At which biaxial strain in the (001) plane does YSc2N3 (C2/m) have a mean nearest-neighbour distance of 2.297 Å? A deviation of up to 0.001 Å is accepted. The search uses PBE calculations run in the unnamed code. No runs can be made at settings other than 0, +0.5, +1 and +1.5 %.

The first run is made at 0 %. It gives 2.287 Å. The last result was too low. It follows from physics that stretching a crystal usually moves its atoms apart. The search accordingly proceeds to +0.5 %. The run gives 2.292 Å. A straight line through the last two runs reaches the target at about +1.00 %. The nearest available setting is +1 %. It gives 2.297 Å. At +1 % the value is 2.297 Å. This is close enough to 2.297 Å. In total, three runs were made.